The question here is which biaxial strain in the (0001) plane gives SnS2 (CdI2 type) a mean nearest-neighbour distance of 2.5826 Å, within 0.0020 Å, and we settled it with PBE+D3(BJ) calculations in VASP. The available runs are restricted to -3.6, -2.4, -1.2 and 0 %, and intermediate settings were not computed.

Starting at -3.6 %, we obtain 2.5474 Å. It is known that stretching a crystal usually moves its atoms apart. As the value so far is too low, the search turned to -1.2 %, where the result was 2.5704 Å.

A linear estimate from the last two runs points to about +0.1 %. We used 0 %, as near to this as possible, and found 2.5823 Å. The target, 2.5826 Å, is thus reached within the tolerance after three runs, and the search ends.